The question is which of 10 crystals of two elements has a Drude plasma energy of 6.32 eV, within 0.10 eV. We calculate the Drude plasma energy with r2SCAN in VASP, one candidate at a time. Just so it's clear, the relaxation of the structures was done earlier, with PBEsol. So before starting, here is the Fermi velocity of each candidate, as found in earlier calculations.

```
candidate         mean Fermi velocity (×10⁵ m/s)
TiAl2 (I4/mmm)                             5.022
ZrS (P4/nmm)                               5.875
YS (rock salt)                             9.360
AlRh (CsCl type)                           6.135
ZnAu (CsCl type)                          15.905
YZn (CsCl type)                            3.792
TiS (P4/nmm)                               3.882
TaW (CsCl type)                            7.074
Ca2N (R-3m)                                5.126
TaAl2 (I4/mmm)                             5.301
```

For crystals of two elements, the Fermi velocity and the Drude plasma energy have mostly risen together in earlier results: a higher Fermi velocity, a higher Drude plasma energy. That tells us where to look next.

So we try TiAl2 first, and the Drude plasma energy is 4.84 eV. We're under the target, so the next candidate should have a higher Fermi velocity. TaW has 7.074 ×10⁵ m/s, and it comes out at 8.24 eV. A straight line through the last two results puts the target at a Fermi velocity of about 5.915 ×10⁵ m/s. Of the crystals left, ZrS comes nearest with 5.875 ×10⁵ m/s, and it gives 6.38 eV. That meets the target of 6.32 eV within the tolerance, so this crystal is the answer. The search took three runs.